Which of 15 crystals that contain vanadium has a longitudinal speed of sound of 7.9 km/s within 0.2 km/s? To answer this, the longitudinal speed of sound was calculated candidate by candidate using PBEsol in VASP.

For each candidate, the volume per atom is available from earlier calculations and is given in the following table.

| candidate | structure | volume per atom (Å³) |
|---|---|---|
| TaVN | P3m1 | 11.8 |
| TaVO4 | I-4m2 | 12.1 |
| NbVCO | P3m1 | 9.9 |
| NbV2B6 | R-3m | 8.2 |
| Lu2VAsO8 | I-4m2 | 12.7 |
| HfVMn2 | Heusler | 13.2 |
| V2WMo | Heusler | 14.1 |
| VO | Pm-3m | 9.7 |
| TaV2B6 | R-3m | 8.2 |
| VAl | Cmmm | 13.9 |
| VPt3 | Cu3Au type | 14.5 |
| V3Pt | Pm-3n | 13.4 |
| HfVN2 | P-6m2 | 9.9 |
| TiV2W | Heusler | 14.3 |
| VFeP | half-Heusler | 12.3 |

Within crystals that contain vanadium, earlier results link a larger volume per atom to a lower longitudinal speed of sound in most cases. The candidates were chosen on this basis. The calculation for TiV2W, taken first, yields 5.4 km/s. To raise the result, a candidate with a smaller volume per atom was selected: TaVN, with 11.8 Å³. It gives 6.3 km/s. The value lies below the target. VO, whose volume per atom is smaller at 9.7 Å³, was calculated next and gives 9.4 km/s. Since the value exceeds the target, NbVCO was taken next because of its larger volume per atom of 9.9 Å³. The result is 7.8 km/s. This crystal is the one sought, and the search ends after four runs.